Here is our question. At which biaxial strain in the (001) plane does the Fermi velocity of Ag3As (Pmm2) reach 8.0 ×10⁵ m/s, within 0.1 ×10⁵ m/s? We answer it with r2SCAN calculations in GPAW 26.7.0. Only the following settings can be chosen for a run: -2, -1, 0, +1 and +2 %.

First we try 0 %. We obtain 7.6 ×10⁵ m/s. The value falls short of the target. To learn which way to go, we need another point. At +1 % we obtain 7.4 ×10⁵ m/s. Draw a straight line through the last two runs. It reaches the target at about -2.0 %. The nearest available setting is -2 %, which gives 8.3 ×10⁵ m/s. The last two runs define a straight line. That line hits the target near -1.0 %. We run at -1 %, the nearest setting, and obtain 8.0 ×10⁵ m/s. The result is close enough to the target of 8.0 ×10⁵ m/s. We can stop the search now.